### Searching crystals that contain cadmium for a crystal with a target electronic permittivity

The task was to identify, among 12 crystals that contain cadmium, a crystal with an electronic permittivity of 6.9 ± 0.2. I calculated candidates one by one using PBEsol in the unnamed code. The table below gives the band gap of each candidate, taken from earlier calculations.

```
candidate     structure  band gap (eV)
Ga2CdSe4            I-4          1.366
Cd3Br3ClF2         Fmm2          1.932
MgCdTe2              Cm          1.453
CdP2             Pna2_1          1.343
HfCdO3              R-3          2.946
CaMg2ZnCd2S6         Cm          2.071
LiAlCd2Se4        I-42m          1.628
SrCd2F6           P-3m1          3.643
Li2CdGeS4        Pmn2_1          2.283
CdSbS2Br           C2/m          1.554
MgCdS2             P3m1          1.900
MgCd5S6              Cm          1.340
```

For crystals that contain cadmium, earlier results show that a larger band gap mostly goes with a lower electronic permittivity, and I choose the next candidate on that basis. My first calculation was for CaMg2ZnCd2S6. It gave 5.0. The result is below the target. Next came MgCdTe2, with a smaller band gap of 1.453 eV, which gave 6.9. With this result inside the tolerance, I have found the crystal, after two runs.